# Pressure needed for a given density in K2CuBiBr6 (Fm-3m)

The question here is at which pressure the density of K2CuBiBr6 (Fm-3m) reaches 4.49 g/cm³, within 0.02 g/cm³. It is answered with PET-MAD-S 1.6 calculations in UPET 0.3.1. For this question the available runs cover 0, 1, 2 and 4 GPa only.

At 0 GPa, the starting point, the calculation yields 4.24 g/cm³. Given that pressure raises the density, a result that is too low calls for a move toward 2 GPa. The run there gives 4.50 g/cm³.

This meets the target of 4.49 g/cm³ within the tolerance, and the search is complete. By interpolation, a setting of about 1.92 GPa would give exactly 4.49 g/cm³.